Calculations with rev-vdW-DF2 in VASP 6.6.1 are used to identify which of 12 crystals of four elements has a density of 5.70 g/cm³, within 0.20 g/cm³. The candidates are treated one at a time. The following table gives the mean atomic mass of every candidate, which is known in advance.

```
candidate    structure  mean atomic mass (u)
BeGeTeSe         P-6m2                  72.1
TaPtTe2S2         P2/m                 115.9
AlGaB2P4          Imm2                  30.3
TaV2ReS8          P2/m                  60.5
TaReSn2S8         P2/m                  71.8
W2TeSe2S          P3m1                 114.2
Cr3InCl4O4        Fmm2                  39.7
AlGaAsN            R3m                  46.4
Ge2Pb2Se3S3       C2/m                  89.3
Fe3Cu3Se5S        P3m1                  65.4
HfSnPbC            R3m                 129.1
TiMo3Te5Se3       P3m1                 100.9
```

Within crystals of four elements, earlier results show a higher density mostly accompanying a higher mean atomic mass, which guides the selection.

The search begins with AlGaAsN, which gives 4.61 g/cm³.

With the value too low, Fe3Cu3Se5S is chosen next for its higher mean atomic mass of 65.4 u. Its result is 5.67 g/cm³.

The target is reached with Fe3Cu3Se5S, whose calculated value is 5.67 g/cm³, after two runs.